Adjusting the biaxial strain in the (0001) plane to bring BAs (P6_3/mmc) to a target volume per atom

Aim: find the biaxial strain in the (0001) plane at which BAs (P6_3/mmc) has a volume per atom of 17.160 Å³ (tolerance 0.030 Å³). Method: LDA, run in GPAW. We are restricted to -1, -0.5, 0, +0.5 and +1 %. Any other setting cannot be run.

First run at -0.5 %: 17.312 Å³. -1 % next, because the value is too high and stretching a crystal usually gives it more volume. Result: 17.140 Å³. That meets the target of 17.160 Å³ within tolerance. No further runs needed.